Problem: find the biaxial strain in the (0001) plane for which the strain normal to the plane of In3SbP2 (P3m1) is 1.318 %, within 0.100 %. Method: calculations with PBEsol, carried out in GPAW. Only the settings -2, -1, +1 and +2 % are available for the runs, so the answer has to be one of these.

The search begins with a run at -1 %, which gives 0.617 %.

It is known that a crystal that is stretched in a plane usually gets thinner across it. Since the value so far is too low, this points the search toward -2 %, and that setting gives 1.249 %.

This is within the tolerance of the target, so the search ends here.